# A prescribed mean nearest-neighbour distance for BaCd2P2 (P-3m1) and the biaxial strain in the (0001) plane required to reach it

The biaxial strain in the (0001) plane at which the mean nearest-neighbour distance of BaCd2P2 (P-3m1) attains 2.770 Å, to within 0.002 Å, is to be determined. For this purpose, calculations are carried out with PBE+D3(BJ) using CP2K. The settings open to calculation are restricted to -2.4, -1.6, -0.8 and 0 %.

A first calculation is made at 0 %, giving 2.784 Å.

Because the current result is too high and stretching a crystal usually moves its atoms apart, the search proceeds to -0.8 %. The value found there is 2.770 Å. This value lies within the tolerance of the target, so the search is concluded after two runs.